We have been working through 11 crystals of four elements to find one with a minimum direct gap of 1.12 eV, within 0.10 eV, by calculating the minimum direct gap of each candidate in turn with PBE+D3 in CP2K. The table below gives the mean atomic mass of each candidate, which was known before the search began.

| candidate | structure | mean atomic mass (u) |
|---|---|---|
| AlIn7AsP7 | Pm | 70 |
| AlGa2InS6 | Cm | 47 |
| ZnCdSn2O4 | I4mm | 60 |
| Zn4SiSnO8 | F-43m | 38 |
| CaLi4Se2I2 | P4/mmm | 53 |
| Li2AlGaO4 | C2/m | 22 |
| Al3Ga2Sb4As | Imm2 | 78 |
| LiIn2AgSe4 | I-4 | 83 |
| Bi4PBrO4 | C2/m | 101 |
| Ca4B3SbO10 | Cm | 26 |
| Mg3Bi2S2Cl8 | C2/m | 56 |

Earlier results for crystals of four elements show that those with a higher mean atomic mass mostly have a smaller minimum direct gap, and this was used to guide the choice of candidates.

1. The search opened with LiIn2AgSe4, which gave 0.78 eV.
2. Since the value lay below the target, the next candidate was Al3Ga2Sb4As, which has a lower mean atomic mass of 78 u, and its calculation returned 0.57 eV.
3. Against our expectation, Al3Ga2Sb4As took us further from the target, which shows that the mean atomic mass is not the only factor involved. The search went on nonetheless. As that fell short of the target, AlIn7AsP7 followed, a crystal with a lower mean atomic mass (70 u), and it gave 0.49 eV.
4. The result for AlIn7AsP7 moved away from the target, contrary to the rule of thumb, so the mean atomic mass is evidently not all that counts. We continued the search from there. As that fell short of the target, ZnCdSn2O4 followed, a crystal with a lower mean atomic mass (60 u), and it gave 1.13 eV.

The search therefore stopped with this crystal as the one being looked for.